The question was which strain along [0001] under uniaxial stress gave CdSiCS (P3m1) a band gap of 0.718 eV, within 0.009 eV. It was answered with calculations using PBEsol in VASP. The workflow allowed runs at -1.5, -1, -0.5 and 0 % and at no other settings.

The search began at 0 %, which gave 0.545 eV. The first run sat at one end of the range of settings and fell short of the target. With settings left on one side only, −0.5 % was chosen next. It gave 0.604 eV. A linear estimate from the last two runs put the target at about −1.47 %, so the next run was made at the nearest available setting, −1.5 %. It gave 0.718 eV. With the result within the tolerance around the target of 0.718 eV, the search was complete after three runs.